Screening crystals of space group R-3m for a target Young's modulus

I looked for a Young's modulus of 183 GPa, within 10 GPa, among 12 crystals of space group R-3m. Each candidate was calculated in turn, using PBEsol in VASP 6.6.1. The table lists the mean nearest-neighbour distance of every candidate. These values come from earlier calculations.

| candidate | mean nearest-neighbour distance (Å) |
|---|---|
| ZrHf2B6 | 2.04 |
| Ti2CO | 2.11 |
| LuOF | 2.23 |
| NaLaS2 | 2.89 |
| NiO | 2.06 |
| TlBiSe2 | 3.01 |
| LiYS2 | 2.69 |
| RbClF2 | 2.11 |
| Sr2BrN | 2.76 |
| KBiS2 | 2.92 |
| Sc2GaInN4 | 2.22 |
| LuTlSe2 | 2.91 |

I chose by mean nearest-neighbour distance. In earlier results for crystals of space group R-3m, crystals with a larger mean nearest-neighbour distance mostly have a lower Young's modulus.

1. I started with TlBiSe2, which gave 58 GPa.
2. The value was too low, so the next candidate needed a smaller mean nearest-neighbour distance. LiYS2 has 2.69 Å. Its result was 81 GPa.
3. The result was below the target. So I went to a smaller mean nearest-neighbour distance and chose LuOF (2.23 Å). That gave 181 GPa.

LuOF comes out at 181 GPa, which meets the target. That took three runs.